Finding a crystal with a chosen maximum zone-centre phonon frequency without LO shift among crystals of space group P4/mmm

Out of 10 crystals of space group P4/mmm, I looked for one with a maximum zone-centre phonon frequency without LO shift of 444.9 cm⁻¹, within 20.0 cm⁻¹. Each candidate was calculated in turn using PBE in Quantum ESPRESSO.

Earlier calculations give the volume per atom for every candidate, as shown in the following table.

```
candidate  volume per atom (Å³)
HfTaC2                   11.816
BaCa2PbS                 35.303
CdPbCl4                  26.547
Co2IrMo                  12.684
HfTiC2                   11.495
NaCuCl2                  19.523
NiPt                     13.382
NbAlPb2O6                12.552
Li2ClF                   13.249
YInN2                    14.014
```

For crystals of space group P4/mmm, earlier results suggest that a larger volume per atom usually goes with a lower maximum zone-centre phonon frequency without LO shift. This trend helped to decide which candidate to try next. For the first candidate, NaCuCl2, the maximum zone-centre phonon frequency without LO shift is 260.2 cm⁻¹. The result falls short of the target, so HfTaC2 was chosen for its smaller volume per atom (11.816 Å³). It gives 631.7 cm⁻¹. A linear estimate based on the last two results suggests a volume per atom of about 15.691 Å³. Of the remaining crystals, YInN2 (14.014 Å³) lies nearest to this, and its result is 444.1 cm⁻¹. This is close enough to 444.9 cm⁻¹ to meet the tolerance, so this crystal is the one that was wanted.